For GeO2 (Pbcn), we seek the share of Ge replaced by Si at which the lattice parameter a comes to 4.167 Å within 0.010 Å, using SevenNet-0+D3(BJ) calculations in SevenNet. Calculations are available only at 0, 25, 50, 75 and 100 %, so the answer must be chosen from these settings.

The search begins at 25 % with a value of 4.273 Å. The value is above the target. As a single point gives no direction, the next run is at 0 %, which yields 4.348 Å.

The last two points, joined by a straight line, meet the target at roughly 60 %. The closest available setting is 50 %, with a result of 4.198 Å. Still short of the target, the search continues in the same direction at 75 %, which yields 4.132 Å. Between the neighbouring settings 50 % and 75 % the result crosses 4.167 Å, but no available setting lands within the tolerance. The closest is 50 %, at 4.198 Å. A linear estimate puts the crossing at about 62 %.

The table that follows gives each run in turn, from first to last.

```
share replaced (%),a (Å)
25,4.273
0,4.348
50,4.198
75,4.132
```